## Solving for the biaxial strain in the (001) plane at which GeSnO3 (C2/m) reaches a target effective hole mass

The question is at which biaxial strain in the (001) plane the effective hole mass of GeSnO3 (C2/m) reaches 0.36 mₑ. A tolerance of 0.01 mₑ is allowed. Calculations with r2SCAN+rVV10 in VASP answer it. We can run the calculation at -1.5, -0.75, 0, +0.75 and +1.5 %, and at no other setting.

At 0 %, the first run yields 0.40 mₑ. The value lies above the target. The direction is not yet known. So we try +1.5 %, which gives 0.47 mₑ. A straight line through the last two runs reaches the target at about −0.86 %. The nearest available setting is −0.75 %. It gives 0.38 mₑ. Draw a straight line through the last two points. It meets the target near −1.25 %. At −1.5 %, the closest setting, we get 0.36 mₑ. The result is close enough to 0.36 mₑ. No further run is needed.